Search over share of Ni replaced by Li for a target Debye temperature in NiH (rock salt)

Our aim was to locate the share of Ni replaced by Li at which NiH (rock salt) has a Debye temperature of 584.43 K, allowing a deviation of 30.00 K, and we did this through a series of PBEsol calculations in Quantum ESPRESSO. The set of settings we were able to run comprises 0, 25, 50 and 100 % and nothing else.

A first run at 50 % yielded 716.68 K. The result lay too high. To learn which way to move, we ran a second calculation at 0 %, giving 569.21 K.

The result matches the target of 584.43 K within the tolerance, and with two runs made the search was finished. The runs suggest, by interpolation, that the precise value of 584.43 K would be obtained at around 5.2 %.